Which of 14 crystals of space group R32 has a volume per atom of 25.2 Å³, to within 0.6 Å³? To answer this, the volume per atom is calculated with LDA in SIESTA 5.4.2 for one candidate at a time. Each candidate is listed below with its mean atomic mass, which does not need to be calculated.

```
candidate,mean atomic mass (u)
InBN2,38.4
SnSb5,121.3
AlGaO3,28.9
AlGaSe3,66.7
Mo3P2C,60.3
Zr3Te2S,93.5
ScAl5N6,22.0
ScInO3,41.6
VMo2N3,47.5
CdSnO3,55.8
YAl5N6,25.7
VW2N3,76.8
Ta2VN3,75.8
In5Sn,115.5
```

Among crystals of space group R32, a higher mean atomic mass has in earlier results mostly gone together with a larger volume per atom. The search draws on this tendency. The search begins with YAl5N6, whose volume per atom is calculated to be 10.7 Å³. The result lies below the target. A candidate with a higher mean atomic mass is therefore selected, namely Zr3Te2S, at 93.5 u, and its calculation yields 21.2 Å³. A straight line through the preceding two results meets the target at a mean atomic mass of approximately 119.3 u. The candidate closest to this is SnSb5, with 121.3 u, and it yields 27.0 Å³. The last two results, joined by a straight line, point to a mean atomic mass of about 112.7 u. This is best matched among the remaining candidates by In5Sn (115.5 u), for which the value is 25.2 Å³. This crystal is therefore the one sought, and the search ends.